We want to find the biaxial strain in the (0001) plane at which Si3Ge (R3m) has a density of 2.923 g/cm³, give or take 0.010 g/cm³. To get there we run GFN1-xTB calculations in tblite. The settings we can run are -1.5, 0, +1.5 and +3 %, and those are the only ones available to us.

Starting at 0 %, we get 2.890 g/cm³.

The value so far is too low. We know that stretching a crystal usually lowers its density, so the next setting should be on the side this points to. That is −1.5 %, and it gives 2.952 g/cm³.

The settings −1.5 % and 0 % are next to each other, and the target of 2.923 g/cm³ falls between their results. Neither is close enough. The better of the two is −1.5 %, giving 2.952 g/cm³. If we join the two results with a straight line, it reaches the target at about −0.8 %.